What biaxial strain in the (001) plane gives AlBN2 (P-4m2) a mean nearest-neighbour distance of 1.684 Å, within 0.001 Å? PET-OMAD-S calculations in UPET 0.3.1 provide the answer. The choice is limited to -1.5, -1, -0.5 and 0 %, since runs are possible only there.

Starting at 0 %, the value is 1.693 Å.

−0.5 % comes next and gives 1.689 Å. It was chosen because the value so far is too high and stretching a crystal usually moves its atoms apart.

Through the last two results, a straight line meets the target at about −1.13 %, so the next run is at −1 %. It gives 1.684 Å.

The result is within the tolerance, and no further run is needed.